The task is to find the share of Zr replaced by Hf at which Zr3Si3N8 (R3) has a band gap of 2.436 eV, within 0.020 eV. The calculations are carried out with PBEsol in Quantum ESPRESSO. Calculations can only be run at the following settings: 0, 33.3, 66.7 and 100 %.

The first calculation is made at 33.3 % and gives 2.520 eV. This is too high. With only one run it is not clear which way to go, so a second run is made at 0 %. It gives 2.427 eV.

The target of 2.436 eV is met within the tolerance, and the search ends here. For exactly 2.436 eV, interpolation between the runs gives about 3.2 %.